# Which of the films with (110) faces reaches a target ionisation energy

Using PBE+D4 in VASP, we calculate the ionisation energy of 8 films with (110) faces one after another until one reaches 5.089 eV within 0.040 eV. The structures come from a prior relaxation with PBEsol.

The table below lists the band gap of each candidate from earlier calculations.

```
candidate,crystal structure,film,band gap (eV)
Ga5B2N7(110),–,"11 Å, B at the surface",1.3
AlN(110),rock salt,17.2 Å,1.3
CdSe(110),zinc blende,12.9 Å,1.2
In2AsP(110),–,"8 Å, As at the surface",1.1
RbBr(110),CsCl type,8.6 Å,3.6
Rb2IBr(110),P4/mmm,14.2 Å,4.1
Ga5In2N7(110),–,"11 Å, In at the surface",0.2
Hg2TeSe(110),Pmc2_1,7.7 Å,0.6
```

For films with (110) faces, earlier results link a larger band gap to a higher ionisation energy in most cases, which directs the search.

For Hg2TeSe(110), the first candidate, we obtain an ionisation energy of 5.030 eV.

This is too low, so we turn to a crystal with a larger band gap: In2AsP(110), with 1.1 eV, gives 4.905 eV.

With In2AsP(110), the result moves the wrong way, against the rule of thumb. This means band gap does not account for everything, and we go on with the search. To bring the value up, we select AlN(110), whose band gap of 1.3 eV is larger, and obtain 4.530 eV.

The result for AlN(110) moves away from the target, against the rule of thumb, so band gap alone does not determine the outcome. We continue the search. Since the result is too low, the next candidate has a larger band gap. For RbBr(110) (3.6 eV), we obtain 5.096 eV.

This crystal is the one sought, and the search ends.